## Picking a crystal from crystals of space group Pnma that contain oxygen to match a set density

Problem: which of 8 crystals of space group Pnma that contain oxygen has a density of 8.894 g/cm³, within 0.100 g/cm³? I calculate the density with PBE in CP2K 2026.2, one candidate at a time.

The mean atomic mass of each candidate is already known and listed below.

```
candidate  mean atomic mass (u)
HfCdO3                     67.8
Al2GeO5                    25.8
SrRuO3                     47.3
YAlO3                      32.8
Al2SiO5                    20.3
NaLiO                      15.3
SrZrO3                     45.4
PbCO3                      53.4
```

Among crystals of space group Pnma that contain oxygen, a higher mean atomic mass has mostly gone with a higher density in earlier results, and this guides my choice.

First I calculate SrZrO3: 5.257 g/cm³. Too low. I move to a higher mean atomic mass and choose HfCdO3 (67.8 u), which gives 8.899 g/cm³. This crystal is the answer, and I need no further candidates.